Which number of layers gives CdH2O2 (P-3m1) an electron affinity of 2.11 eV, within 0.02 eV? Runs with r2SCAN+rVV10 in VASP settle it. Runs are possible only at the following settings: 1, 2, 3 and 4 layers.

At 4 layers the result is 2.14 eV. Starting at the extreme setting left a value that is too high. Every remaining setting lies on one side. The next run uses 3 layers and gives 2.10 eV. 3 layers gives 2.10 eV. That meets the target, after two runs.